We want to find the strain along [001] under uniaxial stress at which the uniaxial stress of Ga3Ni5 (Cmmm) comes to −1.3 GPa, to within 0.3 GPa, and use r2SCAN calculations in VASP for this purpose. Runs exist for -2, -1, +1 and +2 % and for no other settings, so the question has to be answered on this grid.

At −2 %, the starting point, the result is −3.0 GPa. Our current result is too low. We know from physics that more stretching needs more tensile stress. This points to −1 % as the next setting, and the calculation gives −1.5 GPa. This agrees with the target within the tolerance, which concludes the search.